# Which of the crystals of space group P2/m meets a set formation energy

The target was a formation energy of −2.303 eV/atom, within 0.090 eV/atom, among 16 crystals of space group P2/m. Calculations used LDA in VASP, one candidate at a time. Values of mean nearest-neighbour distance for all candidates were available from earlier calculations and are tabulated below.

| candidate | mean nearest-neighbour distance (Å) |
|---|---|
| HfNbV2O8 | 1.9430 |
| CoPdRu2Si8 | 2.3398 |
| Fe3Ni5 | 2.4270 |
| Al5Cu | 2.6757 |
| YScGa2N4 | 2.1698 |
| AlInCu2O4 | 1.8637 |
| TiSnSe2S2 | 2.5001 |
| Fe3CoPd8 | 2.5991 |
| FeRuS4 | 2.2241 |
| Mg4CdCuO6 | 2.0428 |
| FeCo2Ni3 | 2.4008 |
| Bi4Te3S3 | 2.8392 |
| ScInCu2O4 | 1.8816 |
| CuSbCl4 | 2.4627 |
| NbCrC | 2.0000 |
| GePb3 | 2.9562 |

The search drew on earlier results for crystals of space group P2/m, in which a larger mean nearest-neighbour distance mostly coincided with a higher formation energy.

First, GePb3 was calculated. Its formation energy came out as 0.115 eV/atom. Above target, so the search moved to a smaller mean nearest-neighbour distance: Mg4CdCuO6 (2.0428 Å) gave −2.349 eV/atom. This crystal met the target, so the search stopped here.